The aim was a transverse speed of sound of 2.36 km/s for CaMg2Sb2 (P-3m1), within 0.04 km/s, by adjusting the share of Mg replaced by Cd. All runs were PET-OMAD-S calculations in UPET. The set-up only allows runs at 0, 25, 50, 75 and 100 %, so I can't check any intermediate values.

To begin with I did a run at 100 % and got 1.74 km/s.

The first run used a setting at one end of the range, and its result was too low. That leaves only the settings on one side, so I tried 75 % next, which gave 1.98 km/s.

Drawing a straight line through the last two results gives about 35 % for the target. The closest setting I could use was 25 %, and there the result was 2.37 km/s.

That falls within the tolerance, so no further runs were needed.